## Target lattice parameter a for NiCu7 (Cmmm), varying the pressure

This search looks for the pressure that brings the lattice parameter a of NiCu7 (Cmmm) to 5.035 Å, within 0.008 Å, using MACE-MPA-0 in MACE. Possible settings: 0, 4, 8, 12 and 16 GPa only.

A first calculation at 0 GPa yields 5.125 Å.

Next run: 8 GPa, chosen because the value is too high and pressure usually shortens the lattice parameters. It gives 5.035 Å.

This is within the tolerance, so the search ends.